**Searching crystals of space group Pmn2_1 that contain oxygen for a target band gap**

Which of 12 crystals of space group Pmn2_1 that contain oxygen has a band gap of 3.98 eV, within 0.20 eV? The band gap is calculated for one candidate at a time, with LDA in VASP. The crystal structures were relaxed beforehand with PBEsol.

The mean atomic mass is already known for every candidate:

```
candidate  mean atomic mass (u)
TiVO4                     27.13
ScTaO4                    48.32
LaTaO4                    63.98
TiWO5                     44.53
TiSiO4                    23.32
YTaO4                     55.64
LuTaO4                    69.99
ScNbO4                    33.64
HfWO5                     63.19
VSnO4                     38.94
VWO4                      49.80
TaNbO5                    50.55
```

Guide for this search: among crystals of space group Pmn2_1 that contain oxygen, those with a higher mean atomic mass mostly have a larger band gap. This comes from earlier results.

1. Candidate 1 is TaNbO5. The calculated band gap is 2.02 eV.
2. That is too low. Next comes a crystal with a higher mean atomic mass: LuTaO4, at 69.99 u. It gives 4.36 eV.
3. Linear estimate: mean atomic mass about 66.83 u. Closest left: LaTaO4, at 63.98 u. Value: 3.83 eV.

This is the crystal the search was for. The search ends.